Adjusting thickness of a film with (001) faces to reach a target minimum direct gap for Li2O (Pnma)

The question is which thickness of a film with (001) faces brings the minimum direct gap of Li2O (Pnma) to 3.127 eV, within 0.007 eV. It is answered by r2SCAN calculations carried out with the unnamed code. Runs are available at 5.8, 8.7, 11.7 and 14.6 Å and at no intermediate or further settings.

Starting at 11.7 Å, the calculated value is 3.110 eV. The first value is under the target. To find which way to go, 14.6 Å is tried next, which gives 3.128 eV. This is sufficiently close to the target of 3.127 eV, so the search ends after two runs.